# Which of the crystals that contain scandium has the density we want

Here is how I searched the 14 crystals that contain scandium for one with a density of 5.7 g/cm³, to within 0.1 g/cm³. Each density was calculated separately with SevenNet-0 in SevenNet 0.13.0.

I started from the known mean atomic mass of each candidate, listed in the table below.

| candidate | structure | mean atomic mass (u) |
|---|---|---|
| Sc3AlInN5 | R3m | 34.67 |
| LaScAlBiO6 | I-4 | 51.58 |
| KScRu2O6 | Amm2 | 38.22 |
| Sc2P3H3O9 | P6_3/m | 19.40 |
| Sc2GaBiO6 | Cm | 46.46 |
| Sc2Al3GaN6 | P4mm | 27.05 |
| ScCuS2 | P3m1 | 43.16 |
| Sc3InO6 | Pm | 34.57 |
| Ce2YScO6 | P3m1 | 51.01 |
| Sc3O | P6_322 | 37.72 |
| Sc2InN3 | Immm | 41.13 |
| Sc4GaInBi2N8 | Cmmm | 55.90 |
| YScO3 | cubic perovskite | 36.37 |
| ScInCdO4 | R3m | 48.03 |

Since earlier results for crystals that contain scandium show that a higher mean atomic mass mostly comes with a higher density, I let this guide the choice.

The search began with Ce2YScO6, at 6.0 g/cm³. Being too high, the result pointed to a crystal with a lower mean atomic mass. That was ScInCdO4, at 48.03 u, with a result of 5.6 g/cm³. That makes this crystal the one being looked for, and the search stops here.